**Search of crystals of two elements for a given density**

Search across 10 crystals of two elements. Target density: 3.640 g/cm³ ± 0.100 g/cm³. Each candidate is run with PBE+D3 in CP2K 2026.2.

Available beforehand: mean atomic mass for every candidate.

```
candidate             mean atomic mass (u)
Li2Se (antifluorite)                  31.0
NaSb (zinc blende)                    72.4
BaTe (rock salt)                     132.5
SnO2 (Fddd)                           50.2
RbC8 (P6/mmm)                         20.2
LiAg2 (P2/m)                          74.2
SnO2 (I-42d)                          50.2
SiAs2 (Pa-3)                          59.3
CuBr (zinc blende)                    71.7
Te3Se (Im-3m)                        115.4
```

Among crystals of two elements, earlier results link a higher mean atomic mass to a higher density in most cases. The search uses this to pick the next candidate.

The first crystal calculated is SiAs2, with a density of 5.260 g/cm³. This is too high, so a crystal with a lower mean atomic mass comes next: Li2Se, whose mean atomic mass is 31.0 u. It gives 3.018 g/cm³. This lies below the target. A crystal with a higher mean atomic mass is tried next: SnO2 (Fddd), at 50.2 u. The result is 3.582 g/cm³. This crystal meets the target within tolerance. The search stops here.